Finding the biaxial strain in the (100) plane that gives Si5GeN8 (I-4) a target minimum direct gap

The task is to find the biaxial strain in the (100) plane at which Si5GeN8 (I-4) has a minimum direct gap of 4.29 eV, to within 0.03 eV. The calculations use r2SCAN+D3(BJ)-ATM in the unnamed plane-wave code. Before these calculations, the structures had been relaxed with r2SCAN, which is not the method used for the values here. The available settings are 0, +1.5, +3 and +4.5 %, and no others can be used for a run.

The first run, at 0 %, gives 4.47 eV. With the first run at one end of the range giving too high a value, the search can only continue toward the other end. The next step is +1.5 %, which yields 4.31 eV. This is close enough to 4.29 eV, so the search is complete after two runs.